**The band gap of crystals of space group P2_1/m and the search for a target value**

The aim is to find, among 15 crystals of space group P2_1/m, a crystal whose band gap is 3.151 eV within 0.200 eV. Each candidate is calculated in turn with PBE0@PBE in GPAW. Geometries come from a prior relaxation with PBE+D3(BJ). The table gives the mean atomic mass, already known, for every candidate.

| candidate | mean atomic mass (u) |
|---|---|
| CdSnO2 | 65.78 |
| NaHO | 13.33 |
| LiHO | 7.98 |
| HfS3 | 68.67 |
| SbPO4 | 36.12 |
| SbAsO4 | 43.45 |
| NaHS | 18.69 |
| Nb2O5 | 37.97 |
| RbHO | 34.16 |
| CdBiClO2 | 77.77 |
| MgSnO2 | 43.75 |
| ZnSnO2 | 54.02 |
| NaGeI3 | 95.26 |
| Mo2SeS3 | 61.18 |
| Sn2SeS3 | 68.76 |

Within crystals of space group P2_1/m, mean atomic mass and band gap mostly move in opposite directions in earlier results, with a higher mean atomic mass giving a smaller band gap. This guides which candidate comes next. First up is HfS3, with a result of 2.692 eV. Too low, so the search moves to a lower mean atomic mass. Mo2SeS3, at 61.18 u, gives 1.850 eV. The result for Mo2SeS3 moved away from the target, against the rule of thumb, so mean atomic mass is not all that counts. The search goes on. Since the value is too low, SbAsO4 follows, with its lower mean atomic mass of 43.45 u. The result is 5.117 eV. A straight line through the last two results puts the target at a mean atomic mass of about 54.12 u. Of those left, ZnSnO2 comes nearest (54.02 u), and it gives 2.389 eV. By a straight line through the last two results, the target lies at a mean atomic mass of roughly 51.07 u. Next is MgSnO2 (43.75 u), with a result of 3.236 eV. This crystal meets the target within the tolerance, which ends the search.